### Control of strain normal to the plane in Ba2NbInO6 (P4/mmm) by biaxial strain in the (001) plane

This memo describes a search for the biaxial strain in the (001) plane at which Ba2NbInO6 (P4/mmm) has a strain normal to the plane of 0.53 %, with a tolerance of 0.08 %. The calculations use SevenNet-l3i5 in SevenNet 0.13.0. Only the following settings can be evaluated: -1, -0.5, +0.5 and +1 %.

At +0.5 %, the initial run gives -0.37 %.
With the result too low, the next setting is chosen on the side indicated by physics: a crystal that is stretched in a plane usually gets thinner across it. The run at -0.5 % returns 0.38 %.
The previous step moved toward the target without reaching it. A run further on, at -1 %, yields 0.78 %.
Although the results for -1 % and -0.5 % enclose the target of 0.53 %, neither lies within the tolerance, and no setting between them is available. The closest result is 0.38 %, obtained with -0.5 %. A linear estimate puts the required setting at about -0.69 %.